Which of the crystals that contain zinc has the wanted band gap?

Which of 9 crystals that contain zinc has a band gap of 0.597 eV, within 0.100 eV? We calculate the band gap for one candidate at a time with PBEsol in FLEUR. Before these calculations, the structures were relaxed with a different method, r2SCAN. Each candidate comes with a known mean atomic mass, as listed below.

```
candidate          mean atomic mass (u)
ZnAg3 (P6_3/mmc)                  97.25
ZnBeS2 (I-42d)                    34.63
ZnCd (Fd-3m)                      88.89
Zn3TeSe2 (P-3m1)                  80.28
Zr2TiZn3N6 (P31m)                 42.54
ZnCdRh4O8 (F-43m)                 51.24
ZnBeGe2N4 (I-4)                   34.46
Zn3Be2TeS4 (R3m)                  47.00
Zn3Cd2TeS4 (R3m)                  67.68
```

Among crystals that contain zinc, a higher mean atomic mass has mostly gone together with a smaller band gap in earlier results. This helps us decide which candidate to try.

Our first choice is Zn3TeSe2. Its band gap is 0.000 eV. The result is below the target, so we pick a crystal with a lower mean atomic mass. ZnCdRh4O8, at 51.24 u, gives 0.662 eV. This crystal meets the target of 0.597 eV within the tolerance, which ends the search after two runs.